## Matching a required electron affinity within films that contain arsenic

I want to find which of the 11 films that contain arsenic reaches an electron affinity of 4.04 eV, within 0.02 eV. To answer this I calculate one candidate at a time with revTPSS in VASP. The crystal structures were relaxed beforehand with r2SCAN.

For each candidate, the band gap is known from earlier calculations:

| candidate | crystal structure | film | band gap (eV) |
|---|---|---|---|
| In3AsP2(010) | Imm2 | 18.9 Å | 0.77 |
| Al2InSb2As(010) | Cm | 8.7 Å | 0.94 |
| AlAs(110) | – | 14 Å, As at the surface | 0.90 |
| AlGa4Sb2As3(11-20) | R3m | 8.3 Å | 0.88 |
| Si3As3N(0001) | P6_3/m | 9.6 Å | 1.23 |
| CdGeAs2(110) | I-42d | 6.3 Å | 0.52 |
| In3Sb2As(010) | Imm2 | 20.3 Å | 0.22 |
| PtSbAs(001) | P2_13 | 6.2 Å | 0.34 |
| InAs(110) | zinc blende | 6.5 Å | 0.46 |
| Al5SbAs3P(11-20) | R3m | 8.1 Å | 1.00 |
| GaIn2SbAs2(100) | Imm2 | 8.6 Å | 1.07 |

Earlier results for films that contain arsenic show that those with a larger band gap mostly have a smaller electron affinity. This relation guides the choice among the candidates.

Starting with In3Sb2As(010), I obtain an electron affinity of 4.37 eV.

The value lies above the target, which points to a larger band gap. The next candidate is CdGeAs2(110), with 0.52 eV, and it yields 4.64 eV.

With CdGeAs2(110) the result moved away from the target. So band gap alone does not settle it, and I continue. Since the result is above the target, I picked a crystal with a larger band gap: Si3As3N(0001), at 1.23 eV. It gives 4.04 eV.

This crystal meets the criterion, so I stopped after three runs.